Looking among crystals of three elements for one with the wanted basal-plane lattice thermal conductivity at 300 K

Using PBEsol in VASP 6.6.1, the basal-plane lattice thermal conductivity at 300 K of 9 crystals of three elements is calculated one at a time until one comes to 4.2 W/(m K), within 0.6 W/(m K).

Here are the candidates with their mean atomic masses, which are known in advance:

```
candidate	mean atomic mass (u)
InCuSe2 (I-42d)	84
RbTlO2 (R-3m)	80
AlInO3 (R32)	38
Cd3Te2S (I-4m2)	104
ZrSiO4 (I4_1/amd)	31
Hg3Se2S (P3m1)	132
GePbC2 (P-4m2)	76
BeSO4 (I-4)	18
CdSb2O6 (P-31m)	50
```

In earlier results for crystals of three elements, the ones with a higher mean atomic mass were mostly the ones whose basal-plane lattice thermal conductivity at 300 K was lower, and that guided the order of the search.

The first calculation, for CdSb2O6, gave 9.9 W/(m K).

Too high, so the search moved to a higher mean atomic mass. The next candidate, GePbC2 with 76 u, gave 99.0 W/(m K).

Against the rule of thumb, GePbC2 took the result further from the target. So the mean atomic mass is only part of the picture, and the search continues. Since the result is above the target, I moved to a higher mean atomic mass and took Cd3Te2S (104 u), which gave 4.1 W/(m K).

Since that is close enough to 4.2 W/(m K), this crystal is the one the search was meant to find, and the search ends after three runs.